Target: a transverse speed of sound of 3.506 km/s, within 0.050 km/s. Candidates: 8 crystals that contain potassium. I calculate them one by one with WC, in SIESTA 5.4.2.

From previous calculations, the candidates have the following mean nearest-neighbour distances:

```
candidate,structure,mean nearest-neighbour distance (Å)
KTiS2,P-3m1,2.6279
KNa2Cl3,Immm,2.8399
KLaTi2O6,Fm-3m,2.1043
K2TaBiO6,Fm-3m,2.1741
KNbO3,R3m,2.0901
KYS2,R-3m,2.8455
KNa3O2,Pn-3m,2.5195
KH,rock salt,2.8099
```

Previous results for crystals that contain potassium link mean nearest-neighbour distance and transverse speed of sound. Those with a larger mean nearest-neighbour distance mostly have a lower transverse speed of sound, and I choose on that basis. I begin with KYS2 and get a transverse speed of sound of 3.099 km/s. Too low a result was obtained, and the next candidate, KTiS2, was picked for its smaller mean nearest-neighbour distance of 2.6279 Å. Its result is 3.541 km/s. That matches 3.506 km/s, so the search ends here.